### How to pick, from crystals of space group Fd-3m, a crystal with a given formation energy

Here we search among 11 crystals of space group Fd-3m for a crystal with a formation energy of 0.4430 eV/atom, give or take 0.0600 eV/atom. Each candidate is calculated separately with PBE in VASP. Earlier calculations have already provided the mean nearest-neighbour distance for every candidate, as shown in the table below.

| candidate | mean nearest-neighbour distance (Å) |
|---|---|
| CsW2S6 | 2.5444 |
| Ge3Sb4 | 2.7468 |
| NaTe2O6 | 2.1264 |
| Co3S4 | 2.1643 |
| RbTe2O6 | 2.1341 |
| Ge3As4 | 2.5535 |
| CsSbP2 | 3.0656 |
| HfNbC2 | 2.2683 |
| Ta2C | 2.1871 |
| KTe2O6 | 2.1307 |
| In2Ge2O7 | 1.9752 |

We can let earlier results guide the search. Among crystals of space group Fd-3m, those with a larger mean nearest-neighbour distance have mostly also shown a higher formation energy.

We begin with Ge3Sb4, whose formation energy comes out as 0.2957 eV/atom. The result is too low. Following our rule, we turn to CsSbP2, which has a larger mean nearest-neighbour distance of 3.0656 Å, and obtain 0.4214 eV/atom. With this result we have found the crystal we were after, and no further calculations are needed. In total, the search for 0.4430 eV/atom took two runs.